The minimum direct gap of HfSnCl8 (P2) as a function of strain along [100] under uniaxial stress

We look for the strain along [100] under uniaxial stress that brings the minimum direct gap of HfSnCl8 (P2) to 2.551 eV, to within 0.010 eV, calculating with PBE+D3(BJ) in VASP. The settings available for the runs were -4.5, -3, -1.5 and 0 %, and no others.

The first run, at -3 %, gives 2.527 eV. That is too low, and one run does not tell us which way to go, so a second run follows at -1.5 %. It gives 2.469 eV.

Since the result moved away from the target, we try the other side at -4.5 %. The result is 2.588 eV. Neither -4.5 % nor -3 % brings the result within the tolerance, although the target of 2.551 eV lies between the two, and no setting sits between them. The best we can do is -3 %, which gives 2.527 eV. Drawing a straight line between the two results, the target would be reached at about -3.6 %.